The target is a band gap of 1.905 eV for MoO3 (P2_1/m), with a tolerance of 0.009 eV. The strain along [010] under uniaxial stress is varied between runs, each calculated with rVV10 in the unnamed plane-wave code. At settings other than -0.8, 0, +0.8 and +1.6 %, no runs could be done.

A first run is made at 0 %. It gives 1.854 eV. The result falls short of the target, and one run alone does not show which way the setting should change. A second run at +0.8 % gives 1.789 eV.

A linear estimate from the last two results places the target near -0.63 %. The run is made at -0.8 %, the closest available setting, and yields 1.910 eV. The deviation from the target is now within the tolerance, and the search is concluded.

The runs described above are listed below in the order in which they were carried out.

```
strain (%)  band gap (eV)
0                   1.854
0.8                 1.789
-0.8                1.910
```